Sought: the pressure at which MgGeN2 (R3m) has a band gap of 0.459 eV, within 0.020 eV. Calculations with PBEsol in GPAW. Runs are possible only at 0, 5, 10 and 15 GPa.

Run 1 at 15 GPa: 0.603 eV. 5 GPa is tried next, as the first run, made at the outermost setting, came out too high and left settings on one side only. Result: 0.310 eV. By a straight line through the last two runs, the target lies at about 10.1 GPa. Run at 10 GPa, the nearest available: 0.460 eV. That matches 0.459 eV within tolerance, and the search stops here, after three runs.